We determine, with MACE-MPA-0+D3(BJ) calculations in MACE, the share of Si replaced by In that brings the lattice parameter c of SiGe (wurtzite) to 6.4591 Å within 0.0100 Å. Calculations are available only at 0, 5.56, 12.5 and 25 %.

At 5.56 %, the first run yields 6.4901 Å. This exceeds the target. A second run at 12.5 % is needed to find the direction, and it gives 6.5316 Å.

The last two runs, joined by a straight line, point to about 0.4 %. At 0 %, the nearest available setting, the result is 6.4572 Å. This meets the target: 0 %, with 6.4572 Å.